### Adjusting the thickness of a film with (11-20) faces to reach a set mean nearest-neighbour distance in AlInSbAs (P3m1)

To establish the thickness of a film with (11-20) faces that gives AlInSbAs (P3m1) a mean nearest-neighbour distance of 2.572 Å (tolerance 0.001 Å), a series of PBE calculations was performed with the unnamed plane-wave code. Runs are available at 6.6, 10.9, 15.3 and 19.7 Å and at no other settings.

We began at 6.6 Å, which yielded 2.565 Å. An extreme setting was used for the first run, and its value fell short of the target. The remaining candidates therefore all lay to one side of it. Moving to 10.9 Å gave 2.568 Å. As the shift was in the right sense but too small, the search continued to 15.3 Å, where the value was 2.572 Å. With this value inside the tolerance, the search was concluded.